Searching films that contain selenium for a target electron affinity

Among 11 films that contain selenium, one is sought whose electron affinity is 3.69 eV within 0.04 eV. Calculations with PBEsol+D3(BJ) in GPAW are run on one candidate after another. Relaxation of the structures was done separately, with PBE. For reference, the table below gives the band gap of the candidates, taken from earlier calculations.

\begin{tabular}{lrrr}
\hline
candidate & crystal structure & film & band gap (eV) \\
\hline
Cd5Te3Se2(110) & – & 12 Å, Se at the surface & 0.989 \\
Hg3TeSe2(110) & – & 7 Å, Se at the surface & 0.513 \\
LiInSe2(010) & Pna2\_1 & 17.1 Å & 1.653 \\
BiSeCl(010) & Pnma & 6.2 Å & 1.473 \\
Cd3Te2Se(10-10) & – & 12 Å, Se at the surface & 1.018 \\
ZnSe(110) & zinc blende & 18.3 Å & 1.429 \\
ZnHg2SeS2(11-20) & P3m1 & 8.3 Å & 0.986 \\
Te5Se(100) & P2 & 11.6 Å & 0.307 \\
BiSbSe3(100) & Pnma & 17.4 Å & 0.887 \\
Zn2SeS(11-20) & P3m1 & 5.9 Å & 2.351 \\
Cd3TeSeS(11-20) & P3m1 & 4.4 Å & 1.950 \\
\hline
\end{tabular}

Earlier results for films that contain selenium show that those with a larger band gap mostly have a smaller electron affinity. We use this to choose the next candidate.

1. The search opens with BiSbSe3(100), whose electron affinity is 4.30 eV.
2. The last result sits above the target. Next comes Cd3TeSeS(11-20), with its larger band gap of 1.950 eV, and it gives 3.81 eV.
3. The linear estimate is a band gap of about 2.210 eV. Zn2SeS(11-20), whose band gap is 2.351 eV, comes nearest and gives 3.71 eV.

Found it after three runs. The search ends.